Which share of Se replaced by S gives Cd5PbTeSe5 (Cm) the wanted formation energy

This section looks for the share of Se replaced by S at which the formation energy of Cd5PbTeSe5 (Cm) is -0.507 eV/atom, within 0.005 eV/atom. All runs use PET-OMat-S+D3(BJ) in UPET. Calculations can be carried out only at the following settings: 0, 40, 60, 80 and 100 %.

A first run at 100 % yields -0.554 eV/atom.
Because the opening run used the extreme setting and fell short of the target, the remaining options all lie on one side of it. Next in line is 80 %, with a result of -0.533 eV/atom.
A straight line through the last two runs reaches the target at about 55 %. The nearest available setting is 60 %, which gives -0.504 eV/atom.
This is within the tolerance of the target, and the search ends.

All runs described above are listed below in the order in which they were made.

| share replaced (%) | formation energy (eV/atom) |
|---|---|
| 100 | -0.554 |
| 80 | -0.533 |
| 60 | -0.504 |